# Worked example: choosing among crystals of space group P3m1 that contain sulfur by band gap

Which of 11 crystals of space group P3m1 that contain sulfur has a band gap of 2.17 eV, to within 0.10 eV? We calculate the band gap for one candidate at a time, using r2SCAN in GPAW. We start from structures that had already been relaxed with PBE. We begin with the mean atomic mass, already known for each candidate and collected in the table.

| candidate | mean atomic mass (u) |
|---|---|
| ZnHgSeS | 94.3 |
| Mg3Se2S | 43.8 |
| Mg6TeSe4S | 51.8 |
| MgCdS2 | 50.2 |
| MnHgS2 | 79.9 |
| AuSn2SbS5 | 79.6 |
| MgZnS2 | 38.5 |
| Zn3Cd5SeS7 | 66.3 |
| MgHgS2 | 72.3 |
| InAgSO | 67.7 |
| Zn3CdS4 | 54.6 |

Earlier results for crystals of space group P3m1 that contain sulfur show that mean atomic mass and band gap mostly move in opposite directions, so that a higher mean atomic mass tends to go with a smaller value of band gap. We use this to guide the choice among the candidates.

1. First we calculate MgZnS2 and obtain a band gap of 2.94 eV.
2. Since the result is too high, we choose MgCdS2, whose mean atomic mass of 50.2 u is higher. The calculation gives 2.40 eV.
3. Joining the last two results by a straight line, we expect the target near a mean atomic mass of 55.2 u. The closest remaining candidate is Zn3CdS4, at 54.6 u, which yields 1.99 eV.
4. A straight line through the last two results puts the target at a mean atomic mass of about 52.7 u. Of the candidates left, Mg6TeSe4S comes nearest with 51.8 u, and it gives 2.13 eV.

Mg6TeSe4S meets the target with 2.13 eV, after four runs.